Which of 12 crystals of two elements has a density of 5.718 g/cm³ within 0.300 g/cm³? Candidates calculated in turn with PBE using the unnamed code.

Known mean atomic mass for all candidates:

| candidate | structure | mean atomic mass (u) |
|---|---|---|
| SiC2 | P6/mmm | 17 |
| ScAl3 | P-6m2 | 31 |
| Ga2Se | antifluorite | 73 |
| HfC4 | Pmmm | 45 |
| Ru2Pb | P6/mmm | 136 |
| Na2Ta | P6/mmm | 76 |
| AlH5 | P-43m | 5 |
| Sn3O2 | R-3m | 78 |
| ZrSi7 | Fm-3m | 36 |
| Li3F | P-62m | 10 |
| CaS2 | Cmmm | 35 |
| Cu2H | R-3m | 43 |

Guide for the search: in earlier results for crystals of two elements, density mostly rises with mean atomic mass, a higher mean atomic mass going with a higher density. Start with ScAl3: 1.724 g/cm³. This is too low, so the next candidate has a higher mean atomic mass: Na2Ta, with 76 u. It gives 5.765 g/cm³. Accepted as the crystal looked for. Total: two runs.